We look among 11 crystals that contain cadmium for one with a formation energy of −1.411 eV/atom, within 0.060 eV/atom. Each candidate is calculated separately with PBEsol in Quantum ESPRESSO. Previous calculations have already given the volume per atom of all candidates, summarised below.

```
candidate,structure,volume per atom (Å³)
V2CdSnO6,R3,12.1
Zn4CdSe5,R3m,23.4
MgCd3Se2S2,R3m,25.9
Cd3Hg3Se2S4,Cm,26.2
CdHgS2,R3m,25.1
K6ZnCdH10,I-42m,17.3
CdSn3Pb2Te6,P4/mmm,31.0
Cd2HgS3,Cmc2_1,25.0
BaCdAsF,P4/nmm,22.7
MgCd3Se2S2,P3m1,25.9
LaGaCd,P-6m2,24.3
```

In earlier work on crystals that contain cadmium, crystals with a larger volume per atom mostly had a higher formation energy. We rely on this trend, within crystals that contain cadmium, to pick the next candidate.

The first candidate is BaCdAsF, and its formation energy comes out as −1.869 eV/atom. The result is below target, so Cd3Hg3Se2S4, with a larger volume per atom of 26.2 Å³, is next. It gives −0.385 eV/atom. A straight line through the last two results puts the target at a volume per atom of about 23.8 Å³. Of the crystals left, Zn4CdSe5 comes nearest (23.4 Å³), and it gives −0.627 eV/atom. After three runs, we can close the search without a hit. The results and the guiding rule place the wanted volume per atom between 22.7 Å³ and 23.4 Å³, and no remaining candidate lies there. The nearest value we found belongs to BaCdAsF, with −1.869 eV/atom.